## Finding a crystal with a given change in volume per atom among point defects in crystals that contain carbon

This search looks among 13 point defects in crystals that contain carbon for a change in volume per atom of 3.372 % within 0.200 %. Candidates are taken one by one, and each is calculated with PBEsol in VASP.

The following table collects the distance to the site's neighbours of the candidates, as obtained in earlier calculations.

```
candidate  crystal structure                      defect  mean distance to neighbours (Å)
Ti3WC4                  R-3m                     16.7% V                             2.10
Fe3C                    Pnma                       25% B                             2.03
Si5SnC6                   R3  Sb-doped, cell of 48 atoms                             2.11
WMo3C4                 P-6m2   P-doped, cell of 24 atoms                             2.30
Ta2Mo3C5               P-6m2                       20% O                             2.25
Si2CN4                  Aea2  Sn-doped, cell of 28 atoms                             1.88
TaC                rock salt  Sn-doped, cell of 32 atoms                             2.25
Na2MgC2O6                R-3  Pb-doped, cell of 44 atoms                             2.61
Hf2TiCN2                P3m1   P-doped, cell of 24 atoms                             2.39
MoCS                  Cmc2_1   P-doped, cell of 36 atoms                             1.74
HfTaNb2C4             P4/mmm  Sn-doped, cell of 32 atoms                             2.29
TaNb2CN2               P-6m2   V-doped, cell of 24 atoms                             2.19
Nb2VCN2                P-6m2  Sb-doped, cell of 24 atoms                             2.28
```

Among point defects in crystals that contain carbon, a larger distance to the site's neighbours has mostly gone with a larger change in volume per atom in earlier results. This guides which candidate to try next.

The first candidate is V-doped TaNb2CN2, and its change in volume per atom comes out as -1.517 %.

The value is too low. Pb-doped Na2MgC2O6, whose distance to the site's neighbours is larger at 2.61 Å, comes next and gives 3.424 %.

With this result inside the tolerance, the search stops here, after two runs.